Question: which of 10 films that contain arsenic has an ionisation energy of 4.8 eV, within 0.1 eV? Ionisation energy was calculated one candidate at a time with r2SCAN+D3(BJ)-ATM in the unnamed plane-wave code.

The band gap of each candidate is known from earlier calculations:

| candidate | crystal structure | film | band gap (eV) |
|---|---|---|---|
| Ga2BSbAs2(11-20) | P3m1 | 3.9 Å | 1.5 |
| Ga2InAs3(100) | Imm2 | 4.1 Å | 1.9 |
| In2AgAsSe2(100) | I-4m2 | 4.3 Å | 0.6 |
| AlInSbAs(11-20) | P3m1 | 15.3 Å | 1.0 |
| Al6As5P(10-10) | P31m | 18.1 Å | 1.9 |
| AlGa3As2P2(010) | Cm | 7.9 Å | 1.4 |
| Ag3AsS4(100) | Pmn2_1 | 11.6 Å | 1.4 |
| Al3InBAs5(11-20) | R3m | 5.9 Å | 0.3 |
| In4AsP3(11-20) | P3m1 | 10.5 Å | 1.5 |
| Ga2SbAs(11-20) | P3m1 | 4.2 Å | 1.8 |

Previous results for films that contain arsenic say that a larger band gap mostly means a higher ionisation energy, at least within this group. The search relies on that. I started with Ga2BSbAs2(11-20). Result: 5.3 eV. Too high. Moving to a smaller band gap, I ran In2AgAsSe2(100) (band gap 0.6 eV) and got 4.8 eV. That is close enough to 4.8 eV to be within the tolerance, so this crystal is the one sought.